## Which of the crystals of space group I4mm has the wanted formation energy

Problem: which of 10 crystals of space group I4mm has a formation energy of -0.72 eV/atom, within 0.09 eV/atom? The formation energy is calculated with r2SCAN in VASP, one candidate at a time. For all candidates, the mean atomic mass is given below:

| candidate | mean atomic mass (u) |
|---|---|
| AlGaInSb3 | 96 |
| Cs2SnI5Br | 122 |
| HfSnPb2O6 | 81 |
| SrMnInO4 | 46 |
| Sr3HfSnO7 | 56 |
| VMoO5 | 32 |
| VW2Si3Ge3 | 80 |
| SrVInO4 | 45 |
| K2WBr5Cl | 77 |
| Cs2SnBr5Cl | 91 |

To choose the next candidate, use the trend seen earlier for crystals of space group I4mm: those with a higher mean atomic mass mostly have a higher formation energy.

1. Starting with Sr3HfSnO7, the result is -3.11 eV/atom.
2. That is too low, so a crystal with a higher mean atomic mass comes next: AlGaInSb3, with a mean atomic mass of 96 u. It gives 0.01 eV/atom.
3. By a linear estimate from the last two results, the target lies at a mean atomic mass near 87 u. Closest among the rest is Cs2SnBr5Cl, at 91 u, which gives -1.61 eV/atom.

Based on the results so far and the search rule, the mean atomic mass of the wanted crystal should lie between 91 u and 96 u. None of the untried candidates has a value there, so the search stops without a result. The closest value, 0.01 eV/atom, belongs to AlGaInSb3.